### Tuning the static permittivity of SnO2 (I4_1/amd) by biaxial strain in the (001) plane

The task is to find the biaxial strain in the (001) plane that brings the static permittivity of SnO2 (I4_1/amd) to 10.3 within 0.1. To this end, calculations were performed with PBEsol in VASP 6.6.1. The available settings are limited to -1.2, 0, +1.2 and +2.4 %, and calculations at intermediate values are not possible.

The initial run was made at +1.2 % and produced 9.9. As the value is too low and the direction of the dependence is not yet known, a second run followed at +2.4 %, with the result 10.3. The tolerance is met, and the search is accordingly closed.